The aim is to find the number of layers at which SnSe2 (CdI2 type) has a band gap of 0.47 eV, to within 0.01 eV. I use PBE+D3 in CP2K 2026.2. Structures had been relaxed with PBE+D3(BJ) prior to these runs. Runs are available at 1, 2, 3 and 5 layers and at no other settings.

At 2 layers, the result is 0.63 eV. The value is above the target. To find the direction, I run a second point at 1 layer, which gives 0.75 eV. The value moved away from the target, so I go the other way, to 3 layers. It gives 0.61 eV. The last step went the right way but not far enough, so I go on to 5 layers. It gives 0.47 eV. The search ends at 5 layers, which gives 0.47 eV, within the tolerance. It took four runs.

All runs from this brief appear below in the order in which they were made.

```
layers  band gap (eV)
2                0.63
1                0.75
3                0.61
5                0.47
```